Share of Co replaced by Ni as a control parameter for the volume per atom of AlCo (CsCl type)

The aim here is to find the share of Co replaced by Ni at which the volume per atom of AlCo (CsCl type) equals 11.73 Å³ to within 0.01 Å³. The calculations use MEAM as implemented in LAMMPS. Calculations are available only at 0, 25, 50, 75 and 100 %.

The initial run is made at 50 % and gives 11.81 Å³. Since the result is too high and its dependence on the setting is not yet known, a second run follows at 100 %. It yields 11.91 Å³.

A straight line through the previous two results crosses the target at about 10 %. Taking the nearest available setting, 0 %, yields 11.69 Å³. From a linear estimate through the last two points, the target lies at about 18 %. The next run therefore uses 25 % and gives 11.73 Å³. This lies within the tolerance, and the search ends after four runs.